The aim is to identify, among 12 films with (11-20) faces, one whose surface energy equals 0.553 J/m² within 0.080 J/m². Each candidate is calculated separately in UPET using PET-OMat-S. For each candidate, the mean nearest-neighbour distance is available from earlier work and appears in the table below.

| candidate | crystal structure | film | mean nearest-neighbour distance (Å) |
|---|---|---|---|
| SnPbSeS(11-20) | R3m | 4.3 Å | 2.69 |
| InAlSb2(11-20) | P3m1 | 6.7 Å | 2.73 |
| GaAlP2(11-20) | P3m1 | 7.8 Å | 2.34 |
| Hf3NbC4(11-20) | R-3m | 8.1 Å | 2.20 |
| GaAlN2(11-20) | R3m | 4.7 Å | 1.85 |
| NbVN2(11-20) | P3m1 | 6.1 Å | 1.90 |
| AlGa3As2P2(11-20) | R3m | 3.9 Å | 2.36 |
| CoPd(11-20) | R-3m | 8.0 Å | 2.51 |
| SiC(11-20) | P-6m2 | 10.8 Å | 1.72 |
| ZnHgBiBr(11-20) | P3m1 | 9.4 Å | 2.70 |
| AlIn2P2N(11-20) | P3m1 | 3.8 Å | 2.20 |
| Ti2AlN(11-20) | P6_3/mmc | 4.5 Å | 2.17 |

Among films with (11-20) faces, earlier results indicate that a larger mean nearest-neighbour distance mostly goes with a lower surface energy. The choice of candidates follows this trend.

The first candidate is NbVN2(11-20), whose surface energy comes out as 1.277 J/m². Too high, so Ti2AlN(11-20) is tried next, with a larger mean nearest-neighbour distance of 2.17 Å. Its result is 2.163 J/m². The result for Ti2AlN(11-20) runs against the expected trend, moving away from the target. The mean nearest-neighbour distance therefore offers only partial guidance, and the search continues. With the value too high, InAlSb2(11-20) is chosen next for its larger mean nearest-neighbour distance of 2.73 Å. The calculation returns 0.382 J/m². Linear estimation from the two latest results points to a mean nearest-neighbour distance near 2.68 Å. The remaining candidate closest to this is SnPbSeS(11-20) (2.69 Å), for which the result is 0.133 J/m². The result for SnPbSeS(11-20) moved away from the target, contrary to the rule of thumb, which shows that the mean nearest-neighbour distance alone does not decide the outcome. The search continues. With the value too low, AlGa3As2P2(11-20) is chosen next for its smaller mean nearest-neighbour distance of 2.36 Å. The calculation returns 0.529 J/m². The target is reached for AlGa3As2P2(11-20), at 0.529 J/m², after five runs in total.